Calculations with PET-OMAD-S in UPET 0.3.1, carried out for one candidate at a time, are used to find which of 11 films with (11-20) faces has a surface energy of 0.328 J/m² within 0.040 J/m². Each candidate's mean nearest-neighbour distance has been determined in earlier calculations. The values are as follows.

| candidate | crystal structure | film | mean nearest-neighbour distance (Å) |
|---|---|---|---|
| Al3InP4(11-20) | P3m1 | 5.9 Å | 2.3578 |
| Si2Ge5C(11-20) | P3m1 | 7.5 Å | 2.2079 |
| GaAl3As4(11-20) | P-3m1 | 9.3 Å | 2.4701 |
| In2SbP(11-20) | R3m | 6.6 Å | 2.6088 |
| MgZnO2(11-20) | R3m | 9.8 Å | 1.9251 |
| BaSi2(11-20) | P6/mmm | 8.2 Å | 2.7260 |
| RbBa2PCl2(11-20) | P-6m2 | 4.5 Å | 3.0412 |
| LiNbO3(11-20) | R3c | 10.1 Å | 1.8772 |
| In4CdAs4S(11-20) | R3m | 8.7 Å | 2.5758 |
| YZrN2(11-20) | R-3m | 13.2 Å | 2.2296 |
| CdHgS2(11-20) | R3m | 8.3 Å | 2.4683 |

In earlier work on films with (11-20) faces, crystals with a larger mean nearest-neighbour distance were mostly found to have a lower surface energy. The search uses this tendency to select candidates. Calculated first, BaSi2(11-20) has a surface energy of 0.466 J/m². A result above the target calls for a crystal with a larger mean nearest-neighbour distance. The next candidate, RbBa2PCl2(11-20) (3.0412 Å), gives 0.329 J/m². The result matches the target of 0.328 J/m² within the tolerance, so this is the crystal that was looked for.